Goal of this search: a mean nearest-neighbour distance of 1.977 Å for Ga4InN5 (R3m), with a tolerance of 0.001 Å. The setting varied is biaxial strain in the (0001) plane. Calculations use PBEsol in SIESTA 5.4.2. Each run must use one of the listed settings. These are -3, -1.5, 0, +1.5 and +3 %.

Run one is at 0 %. It yields 1.966 Å. Here the result is too low. It is known that stretching a crystal usually moves its atoms apart. Following this, we try +1.5 %. It yields 1.971 Å. The linear estimate from the last two runs is +3.3 %. Nearest to that is +3 %, which gives 1.976 Å. This is within the tolerance. The search ends.